I search for the biaxial strain in its plane that brings the effective electron mass of Sc2TeSe2 (single layer) to 0.610 mₑ ± 0.006 mₑ, calculating with PBE in FLEUR. Runs are available at -1.5, -0.75, 0, +0.75 and +1.5 % and at no other settings.

I start at 0 % and obtain 0.549 mₑ. That is too low, and one run does not show which way to go, so I try +0.75 %. It gives 0.582 mₑ. The linear estimate from the last two runs is about +1.39 %. I run the closest setting, +1.5 %, and get 0.612 mₑ. This result lies within the tolerance of the target, and I stop after three runs.